Using the unnamed code with PBEsol, we search for the biaxial strain in the (110) plane giving TiRu (CsCl type) a Fermi velocity of 7.249 ×10⁵ m/s, within 0.020 ×10⁵ m/s. Runs can only be done at 0, +1, +2 and +3 %.

Starting at 0 %, the calculation yields 7.357 ×10⁵ m/s. Because the first run already sat at one end of the range and came out too high, the search can only move to one side. With +1 %, the result is 7.245 ×10⁵ m/s. Since this falls within the tolerance, no further run is needed.